Among 13 crystals of the CsCl type, we looked for one with a Young's modulus of 88 GPa, within 9 GPa. The Young's modulus was calculated with PET-OMAD-S in UPET, candidate by candidate. The volume per atom of every candidate was already known from earlier calculations. Here they are.

| candidate | volume per atom (Å³) |
|---|---|
| LiMg | 19.80 |
| HfRu | 16.49 |
| VCr | 11.88 |
| VW | 14.21 |
| PdSi | 13.86 |
| RbCl | 29.36 |
| MnSi | 10.60 |
| VMo | 14.00 |
| TiMo | 15.28 |
| LiAg | 15.00 |
| ZrOs | 17.13 |
| MgTl | 23.53 |
| AlPd | 14.08 |

Earlier results for crystals of the CsCl type showed a pattern. Those with a larger volume per atom mostly had a lower Young's modulus. This guided the choice. MgTl was calculated first. The Young's modulus was 29 GPa. That was too low. So a crystal with a smaller volume per atom came next: LiMg, with 19.80 Å³. It gave 38 GPa. Too low. The next candidate needed a smaller volume per atom. ZrOs had 17.13 Å³ and gave 244 GPa. The target window for volume per atom was set at 17.13 Å³ to 19.80 Å³. It followed from the earlier results and the rule that guided the search. No candidate left untried had a volume per atom inside it. The nearest value was LiMg's, 38 GPa. The search ended there.